The question here is which of 12 crystals of space group Pm that contain nitrogen has a band gap of 0.56 eV, within 0.09 eV. The band gap is calculated for one candidate at a time with PBE in VASP. The structures used here were relaxed beforehand with PBEsol, a separate method from the one used for the properties.

Each candidate's mean atomic mass is already known and serves as a guide. The values are listed below.

| candidate | mean atomic mass (u) |
|---|---|
| Al2Ga4Sb2PN3 | 54 |
| Al5In3N8 | 37 |
| ZrHfSi4N8 | 35 |
| Sc3Al5N8 | 24 |
| AlIn2PN2 | 53 |
| Mg2SiSnN4 | 31 |
| Y2GaBN4 | 39 |
| Ti3Nb2Cr3N8 | 37 |
| GeSn2N4 | 52 |
| Al2InBN4 | 29 |
| Al2In4Sb2PN3 | 69 |
| HfSiGeN4 | 48 |

In earlier results for crystals of space group Pm that contain nitrogen, crystals whose mean atomic mass is higher mostly have a band gap that is smaller, which serves as a guide for the selection. Beginning with Al2InBN4, the workflow obtains a band gap of 2.30 eV. Since the result lies above the target, a crystal with a higher mean atomic mass is taken next: HfSiGeN4, at 48 u, which gives 2.06 eV. This is too high, so the next candidate should have a higher mean atomic mass. The choice is Al2In4Sb2PN3, whose mean atomic mass is 69 u, and it gives 0.00 eV. This is too low, so the next candidate should have a lower mean atomic mass. The choice is Al2Ga4Sb2PN3, whose mean atomic mass is 54 u, and it gives 0.00 eV. The result falls short of the target, so the search moves to GeSn2N4, whose mean atomic mass of 52 u is lower. It gives 0.52 eV. Since the result lies within the tolerance around the target of 0.56 eV, this crystal is the one sought, and the search is complete.